To find the shear strain between [1-100] and [0001] that brings the minimum direct gap of SiO2 (P3_221) to 10.272 eV, within a tolerance of 0.009 eV, a sequence of RS-DDH calculations was run with VASP 6.6.1. Before these calculations, all structures were relaxed using HSE06. It should be kept in mind that the available settings are limited to 0, +2.25, +4.5 and +6.75 %.

The search begins at 0 %, where the result is 10.453 eV.

A value that is too high at the very end of the range leaves only the settings on one side to be tried, and the search accordingly moved to +2.25 %, where the result was 10.427 eV.

Continuing in the same direction, the next run at +4.5 % returns 10.367 eV.

A linear estimate based on the two latest runs gives roughly +8.1 %, and the calculation at the closest available setting, +6.75 %, returns 10.276 eV.

This lies within the tolerance, and the search ended there.

Taken together, these calculations are summarized below in the order in which they were made.

```
strain (%)  minimum direct gap (eV)
0                            10.453
2.25                         10.427
4.5                          10.367
6.75                         10.276
```